CdZnS2 (P-4m2): mean nearest-neighbour distance against biaxial strain in the (001) plane

This search varies the biaxial strain in the (001) plane for CdZnS2 (P-4m2). The target is a mean nearest-neighbour distance of 2.4028 Å, give or take 0.0010 Å. The calculations use Stillinger-Weber in LAMMPS 22 Jul 2025. The settings available for runs are 0, +0.75, +1.5 and +2.25 %, and no others.

The search begins with a run at +2.25 %, which gives 2.4215 Å.

So far the result is too high. Since stretching a crystal usually moves its atoms apart, the next run uses +1.5 %. The result is 2.4150 Å.

A straight line through the last two runs reaches the target at about +0.09 %. The nearest available setting is 0 %. It gives 2.4021 Å.

This result meets the target. The search stops after three runs.